The task is to find, among 13 crystals that contain lanthanum, a crystal whose longitudinal speed of sound lies within 0.1 km/s of 6.1 km/s. Candidates are calculated one after the other with PBE in the unnamed plane-wave code. For each candidate, the mean nearest-neighbour distance is already known from earlier calculations and is given below.

```
candidate            mean nearest-neighbour distance (Å)
La2MgZn (P4/mmm)                                   3.343
LaLu3S4 (Pm-3m)                                    2.767
KLaSn2O6 (Pmm2)                                    2.205
La4Bi3Sb (Pm-3m)                                   3.315
LaSc2GaO6 (R3)                                     2.066
NaLaZr2O6 (Cmmm)                                   2.192
NaLaSO (P4/nmm)                                    2.568
CaLaBi2O6 (Fm-3m)                                  2.384
La4ZrHf3O14 (R-3m)                                 2.170
La2TlCdAg4 (P4/mmm)                                3.137
LaAl3Pd (I4mm)                                     2.654
LaY (P3m1)                                         3.599
LaMg (CsCl type)                                   3.435
```

Since earlier results for crystals that contain lanthanum show that those with a larger mean nearest-neighbour distance mostly have a lower longitudinal speed of sound, the mean nearest-neighbour distance of each candidate offered a guide to where its longitudinal speed of sound would lie.

For the first candidate, LaSc2GaO6, the calculated longitudinal speed of sound is 6.6 km/s.

The result is too high. Turning to a larger mean nearest-neighbour distance, the next candidate is KLaSn2O6 (2.205 Å), which gives 6.2 km/s.

The crystal therefore meets the condition, and no further candidates need to be checked.